### Finding the pressure at which YNiSb (half-Heusler) reaches a given density

Consider YNiSb (half-Heusler). Calculations with PBEsol in Quantum ESPRESSO 7.5 are used to find the pressure at which its density equals 7.35 g/cm³, to within 0.01 g/cm³. Runs are available only at 0, 1.5, 3 and 4.5 GPa, and no intermediate settings may be used.

A first calculation at 0 GPa yields 7.25 g/cm³. At this stage the value is too low. It is known that pressure raises the density, and so the setting 1.5 GPa should bring the value closer to the target. The run gives 7.35 g/cm³. This is within the tolerance of the target, so the search ends here.